Goal: find the pressure at which AlBPN (P-6m2) has a band gap of 0.64 eV, within 0.01 eV. We use PBEsol+D3(BJ) calculations in GPAW. Values are available at 0, 1, 2 and 4 GPa. Other settings have no entries.

First run: at 0 GPa, 0.68 eV. At the end setting of the first run, the value was too high. So the search can only move one way. 1 GPa comes next, with a result of 0.64 eV. The result is within the tolerance, so no further run is needed.